Of 16 films that contain zinc, one is sought whose electron affinity is 4.2 eV, within 0.1 eV. Runs use SCAN in VASP, one candidate after another. Before these calculations, each structure was relaxed using PBEsol. Earlier calculations give the band gap of each candidate, as listed below.

```
candidate,crystal structure,film,band gap (eV)
Zn2Cd3Se2S3(11-20),R3m,8.1 Å,2.16
Na2ZnGeO4(110),C222_1,10.9 Å,3.18
CdZnS2(11-20),–,"8 Å, S at the surface",2.62
Na2Zn2S3(010),P2_1/c,10.6 Å,2.89
Zn2Te3O8(001),C2/c,11.5 Å,3.64
ZnSe(110),zinc blende,10.0 Å,2.29
ZnTe(110),zinc blende,6.4 Å,1.68
ZnS(110),–,"10 Å, S at the surface",2.96
Mg2ZnO3(10-10),P-3m1,10.4 Å,0.32
Zn4CdSe5(11-20),R3m,4.0 Å,2.64
ZnBeO2(110),I-42d,9.0 Å,3.24
Zn2Cd2TeS3(11-20),–,"8 Å, Te at the surface",2.60
Zn3Hg2SeS4(010),Imm2,5.9 Å,1.37
Mg4ZnO5(100),C2/m,8.6 Å,0.37
Zn5Te2S3(110),–,"10 Å, Te at the surface",1.51
Zn2TeSe(11-20),P3m1,10.3 Å,2.06
```

In earlier results for films that contain zinc, the electron affinity was mostly smaller where the band gap was larger. This rule, limited to films that contain zinc, informs the selection.

The first candidate is Na2ZnGeO4(110), with an electron affinity of 2.6 eV. Below the target, so the search moves to a smaller band gap. Mg4ZnO5(100), with 0.37 eV, gives 4.1 eV. Having found the crystal that meets the target, the search stops after two runs.